Adjusting the biaxial strain in the (100) plane to set the volume per atom of IrO2 (rutile)

Let us ask at what biaxial strain in the (100) plane the volume per atom of IrO2 (rutile) equals 10.571 Å³, allowing a tolerance of 0.007 Å³. The answer comes from calculations with r2SCAN, made in the unnamed code. Calculations are available only at the following settings: -2.25, -1.5, -0.75 and 0 %.

At -2.25 %, the starting point, the result is 10.471 Å³. The value so far is too low. Since stretching a crystal usually gives it more volume, the next setting lies on the side that corrects this, and it is -1.5 %. It gives 10.520 Å³. By a linear estimate from the two latest runs the target lies at about -0.72 %, so the next run is made at -0.75 %, the nearest setting available. It gives 10.567 Å³. The result meets the target of 10.571 Å³ within the tolerance, which ends the search after three runs.